The question here is which of 10 crystals of space group Cm has a volume per atom of 28.5 Å³, within 0.7 Å³, with the volume per atom calculated for one candidate at a time at the PET-OMat-S level in UPET 0.3.1. The following table records the mean atomic mass, already known for every candidate.

| candidate | mean atomic mass (u) |
|---|---|
| Ta2NbPO10 | 46.13 |
| Ta3BiN4O4 | 72.65 |
| Hf6CoNi3Si6 | 92.15 |
| Ta2Mo2AsP3 | 90.21 |
| Al2GaAu3Te6 | 123.35 |
| Al6SbAs5 | 54.86 |
| SrSiGe2S5 | 46.81 |
| AlGaIn2Sb4 | 101.67 |
| TiMoSnTe6 | 114.24 |
| MnZn2Cd3O6 | 51.58 |

The choice of candidates was guided by earlier results for crystals of space group Cm, in which a higher mean atomic mass is mostly accompanied by a larger volume per atom. Al6SbAs5 is taken as the first candidate and yields 24.6 Å³. The value lies below the target, which points to a candidate whose mean atomic mass is higher. For Ta3BiN4O4, with 72.65 u, the result is 14.5 Å³. That Ta3BiN4O4 moves the result away from the target shows the limits of the rule of thumb, since the mean atomic mass is not all that counts. Because the last value is too low, Al2GaAu3Te6 is chosen next for its higher mean atomic mass of 123.35 u, yielding 31.8 Å³. On a linear estimate from the two latest results, the target corresponds to a mean atomic mass of roughly 113.68 u, so TiMoSnTe6 (114.24 u), the closest of those left, is calculated next and yields 28.2 Å³. As this result meets the target within the tolerance, this crystal is the one being looked for, and the search was complete after four runs.